# Screening crystals of space group P-62m by bulk modulus

Goal of this workflow: among 13 crystals of space group P-62m, find one whose bulk modulus is within 10 GPa of 272 GPa. The candidates are calculated one at a time in the unnamed code at the r2SCAN level.

The table below lists the mean nearest-neighbour distance of each candidate, taken from earlier calculations.

\begin{tabular}{lr}
\hline
candidate & mean nearest-neighbour distance (Å) \\
\hline
BaCl2 & 3.1574 \\
TaW2N3 & 2.2002 \\
Ta2VN3 & 1.9992 \\
Fe6Ge2C & 2.2515 \\
YAgSi & 2.7778 \\
ThK2F6 & 2.4062 \\
ThNa2F6 & 2.2661 \\
ThRb2F6 & 2.4439 \\
TaC & 2.1624 \\
Zr6TeSe5 & 2.7496 \\
Mg3ZnIn2 & 2.9825 \\
Mg2Be9Ga & 2.3041 \\
Zr12MnNiTe4 & 2.8069 \\
\hline
\end{tabular}

The search draws on a trend seen in earlier results for crystals of space group P-62m: a larger mean nearest-neighbour distance mostly comes with a lower bulk modulus.

Our first calculation is for ThK2F6, with a result of 50 GPa.

Below target. Going to a smaller mean nearest-neighbour distance, we calculate TaC (2.1624 Å) and get 273 GPa.

This is the crystal we were looking for, and the search ends here.